In this section I look for the strain along the line at right angles to a shortest lattice vector under uniaxial stress that brings the minimum direct gap of InS (single layer) to 2.16 eV, within 0.01 eV, with calculations done in VASP at the TPSS level. For the structures, I used geometries that had been relaxed earlier with PBEsol. Only the settings -1.5, -0.75, 0, +0.75 and +1.5 % were available for the runs.

At 0 %, the first calculation gives 2.26 eV. This is too high, and one run alone does not show which way to go, so a second run was made at -0.75 %, which gives 2.31 eV. The last two runs give a straight line that meets the target at roughly +1.50 %, and the run at the closest available setting, +1.5 %, gives 2.16 eV. This value is sufficiently close to the target, and so no further runs were needed.